The task is to find, among 11 crystals of space group Imm2, one with a mean nearest-neighbour distance of 2.122 Å within 0.020 Å. Candidates are calculated one by one with PBEsol in the unnamed plane-wave code.

The mean atomic mass of the candidates, known in advance, is listed below.

```
candidate       mean atomic mass (u)
Ga3Sb2As                       87.94
Ti3Al3Co2IrRu3                 69.82
Cu2GeSe2S                      64.95
Zn4CdSe4S                      72.19
FeCoNiSi6                      38.00
Mg2Zn2CdSe5                    68.66
In2BP3                         55.56
TaNbP2                         83.95
La2Sc2Ga2InN7                  51.43
InB2PN2                        32.57
Si5GeSn2C2                     47.45
```

Among crystals of space group Imm2, a higher mean atomic mass has mostly gone with a larger mean nearest-neighbour distance in earlier results, and the search uses this as a guide.

The first candidate is Ti3Al3Co2IrRu3, with a mean nearest-neighbour distance of 2.545 Å.

Too high, so the search moves to a lower mean atomic mass. The choice is FeCoNiSi6, with 38.00 u, which gives 2.297 Å.

The value is too high. With a lower mean atomic mass of 32.57 u, InB2PN2 is next and gives 1.646 Å.

The search ends without a match. From the results so far and the rule that guided the search, the wanted crystal should have a mean atomic mass between 32.57 u and 38.00 u, yet no untried candidate falls in that range. The closest result was 2.297 Å, for FeCoNiSi6.